**Tuning the ionisation energy of AlBPN (P3m1) by thickness of a film with (11-20) faces**

To establish the thickness of a film with (11-20) faces at which the ionisation energy of AlBPN (P3m1) equaled 5.229 eV to within 0.020 eV, a series of PBEsol calculations was run in VASP 6.6.1. Structural relaxation had been performed beforehand with PBE. Only the settings 6.3, 7.9, 9.5 and 11.1 Å were available for the calculations.

We started at 9.5 Å and obtained 5.067 eV.

The value so far was too low, so a second calculation was performed at 11.1 Å to determine the direction. This gave 5.001 eV.

The result moved further from the target, and the search turned to the other side, at 6.3 Å, which gave 5.319 eV.

Since the target fell between the values obtained at 6.3 Å and 9.5 Å, an intermediate run at 7.9 Å followed and yielded 5.237 eV.

With this value within the tolerance, the search ended.